Which of 13 single layers has an effective hole mass of 6.38 mₑ within 0.20 mₑ? To answer this, the effective hole mass was calculated candidate by candidate using PBEsol in VASP. The band gap of each candidate, taken from earlier calculations, is listed below.

\begin{tabular}{lr}
\hline
candidate & band gap (eV) \\
\hline
AlGaTl2Te2Se2 & 0.8 \\
ZrHf4Se10 & 0.4 \\
GaIn2Sb3S9 & 1.0 \\
Zn3CdO4 & 0.9 \\
Ga3P3H2 & 1.3 \\
W3MoS8 & 1.9 \\
AlGaAu2Te2Se2 & 0.4 \\
YTa2BiS4O4 & 1.7 \\
KBiCl4 & 2.7 \\
W2MoTe3Se2S & 1.4 \\
Pb2SeSO6 & 3.6 \\
CrSBr & 0.4 \\
Hf2SnS5O & 1.1 \\
\hline
\end{tabular}

For single layers, earlier results indicate that the effective hole mass tends to be larger when the band gap is larger. This was used to select the next candidate.

First, KBiCl4 was calculated. The result is 4.58 mₑ. The value lies below the target. Pb2SeSO6, whose band gap is larger at 3.6 eV, was calculated next and gives 6.33 mₑ. This crystal is the one sought, and the search ends after two runs.